### Dependence of the band gap of Zn3AlInO6 (R3m) on strain along [0001] under uniaxial stress

Calculations with r2SCAN in the unnamed code are used to find the strain along [0001] under uniaxial stress at which Zn3AlInO6 (R3m) has a band gap of 1.872 eV, within 0.006 eV. No settings other than -1, 0, +1 and +2 % can be used for runs.

At +1 %, a value of 1.829 eV is obtained in the first run.

A second run at +2 % is needed, because the first value is too low and one run gives no direction. It yields 1.785 eV.

The last two runs, joined by a straight line, point to about 0.0 %. The nearest setting that can be used is 0 %, where 1.869 eV is found.

The result is close enough to 1.872 eV, so the search is ended. In total, three runs were made.